## Locating a crystal with a chosen band gap among crystals that contain tantalum

Aim of this experiment: find, among 16 crystals that contain tantalum, one with a band gap of 3.863 eV (tolerance 0.200 eV). Method: B3LYP in VASP, one candidate after the other. We took the crystal structures from an earlier relaxation with PBE.

Before the search, the mean atomic mass of each candidate is available. The values are these:

```
candidate          structure  mean atomic mass (u)
TaSbO4                  Cmmm                 61.12
Na2TaNbO6             P4/mmm                 41.58
NaLiTaNbO6                C2                 39.98
Na2TaNbO6               P4mm                 41.58
LaTaSi2O8              I-4m2                 42.00
Na2TaNbO6              Fm-3m                 41.58
Na2TaNbO6                 C2                 41.58
TaNbP2O10               P4mm                 35.41
KTaO3       cubic perovskite                 53.61
TaTe4                 P4/mcc                138.27
ScTaO4                 P-4m2                 48.32
NdTaZnPbO6             F-43m                 69.38
LaTi2TaO8              I-4m2                 45.30
LaTaGe2O8              I-4m2                 49.43
TaPO5                 P4/nmm                 41.70
Li2TaNbO6                 C2                 38.37
```

Earlier results for crystals that contain tantalum show that those with a higher mean atomic mass mostly have a smaller band gap. This guides the choice of the next candidate.

We start with LaTaGe2O8 and obtain a band gap of 4.934 eV. Since we are above the target, we move to a higher mean atomic mass. NdTaZnPbO6, at 69.38 u, gives 0.558 eV. The last two results, on a straight line, point to a mean atomic mass of roughly 54.31 u. Among those left, KTaO3 is closest (53.61 u). Result: 3.792 eV. This crystal is therefore the one we were looking for, and the search ends after three runs.